The task is to find the pressure at which the lattice parameter a of Al2PN (P-6m2) reaches 3.6271 Å, within 0.0020 Å. Each run is an LDA calculation in SIESTA. The set of permitted settings is limited to 0, 2, 4 and 6 GPa.

The search starts at 0 GPa, where the result is 3.6473 Å. It is known that pressure usually shortens the lattice parameters. As the value so far is too high, 2 GPa is the appropriate next setting. It yields 3.6375 Å. Drawing a straight line through the last two results puts the target near 4.1 GPa. The next run uses 4 GPa and gives 3.6269 Å. That lies within the tolerance, which ends the search.

Each run mentioned so far is listed below, ordered by the time it was made.

```
pressure (GPa)	a (Å)
0	3.6473
2	3.6375
4	3.6269
```